## SiO2 (P4_12_12) and share of Si replaced by Ge: a step-by-step search for a wanted mean nearest-neighbour distance

This search asks which share of Si replaced by Ge gives SiO2 (P4_12_12) a mean nearest-neighbour distance of 1.7691 Å, with a tolerance of 0.0070 Å. The answer comes from a series of calculations with PBE in Quantum ESPRESSO. Only 0, 25, 50, 75 and 100 % are available as settings for the runs, and any answer must be chosen from among them.

To get started, we calculate at 50 % and obtain 1.6557 Å. So far the result is too low. With only one point we do not know which way the setting should move, so a second run at 75 % follows, giving 1.7099 Å. The last step went in the right direction but not far enough, so we continue further to 100 %. This gives 1.7662 Å. That result is close enough to the target, 1.7691 Å, and the search ends after three runs.